Screening crystals of space group C2 for a target band gap

Which of these 11 crystals of space group C2 has a band gap of 3.72 eV, within 0.20 eV? The band gap is calculated with PBE in ABINIT, one candidate at a time. Here are the candidates together with their formation energy, as found in earlier calculations.

\begin{tabular}{lr}
\hline
candidate & formation energy (eV/atom) \\
\hline
NaLiTaNbO6 & -2.557 \\
SnCO4 & -1.211 \\
Sc3B5N8 & -1.111 \\
HfTiSi2Ge2 & -0.438 \\
Ge6Te3Se2S & -0.140 \\
Zr2GeO6 & -2.642 \\
Al3B5N8 & -1.018 \\
Hf2NbAl3C6 & -0.098 \\
Li2TaNbO6 & -2.593 \\
In3B5N8 & -0.320 \\
SnSiO4 & -1.989 \\
\hline
\end{tabular}

The choice here is guided by earlier results for crystals of space group C2, where a higher formation energy has mostly come with a smaller band gap.

Starting with Hf2NbAl3C6, the calculation gives 0.00 eV. That is too low, so the next candidate has a lower formation energy: NaLiTaNbO6, with -2.557 eV/atom. It gives 3.88 eV. This is the crystal that was being looked for, so the search ends here.